The question is which of 11 crystals that contain phosphorus has a Young's modulus of 95.21 GPa, within 3.00 GPa. The Young's modulus is calculated for one candidate at a time with PET-OMAD-S in UPET 0.3.1.

Earlier calculations provide the mean nearest-neighbour distance for all candidates, listed here.

```
candidate      structure  mean nearest-neighbour distance (Å)
Al4AsP3              R3m                                2.377
In5As3P2             R3m                                2.581
Al3Ga3Sb2As3P         Cm                                2.448
Al2Ga2SbAsP2          Cm                                2.407
Mg2Ge2SbAs2P          C2                                2.445
K2AuP               Cmcm                                2.831
Al2GaIn2As3P2         Pm                                2.442
BaFe2P2           I4/mmm                                2.403
Al3AsPN             Imm2                                2.182
Al10Sb5As2P3          Pm                                2.474
Al8SbAsP6            R3m                                2.387
```

Earlier results for crystals that contain phosphorus show that those with a larger mean nearest-neighbour distance mostly have a lower Young's modulus. This guides the choice of the next candidate.

The calculation for Al2Ga2SbAsP2, the first candidate, gives 91.12 GPa. That is too low, so the next candidate should have a smaller mean nearest-neighbour distance: Al8SbAsP6, with 2.387 Å. It gives 94.32 GPa. At 94.32 GPa, Al8SbAsP6 satisfies the target of 95.21 GPa. In total, two runs were made.